Goal: find the biaxial strain in the (0001) plane at which the density of SiC (P6_3mc) is 3.22 g/cm³, give or take 0.02 g/cm³. The calculations are done with PET-OMAD-S+D3(BJ) in UPET. The available settings are 0, +1.5, +3 and +4.5 %, and no others can be run.

At 0 %, the first calculation gives 3.27 g/cm³. So far the result is too high. The physics helps here: stretching a crystal usually lowers its density. Following that, we go to +1.5 %, which gives 3.19 g/cm³. This search finishes without a setting inside the tolerance. The closest result is 3.19 g/cm³, from +1.5 %. The target of 3.22 g/cm³ falls between the results of the neighbouring settings 0 % and +1.5 %, and a straight-line estimate places it near +0.9 %.